The question is at which biaxial strain in the (100) plane the mean nearest-neighbour distance of TiTaSiGe (Pmn2_1) reaches 2.5628 Å, within 0.0005 Å. I approached it with PBEsol calculations in CP2K 2026.2. Runs are possible at -1.5, -1, -0.5 and 0 % and at no other settings.

At 0 %, the calculation gives 2.5703 Å. At this point the result is too high. It is known that stretching a crystal usually moves its atoms apart, so the search moves to -0.5 %. This gives 2.5665 Å. A straight line through the last two runs reaches the target at about -0.99 %. The nearest available setting is -1 %, which gave 2.5629 Å. This meets the target within the tolerance. The search is complete after three runs.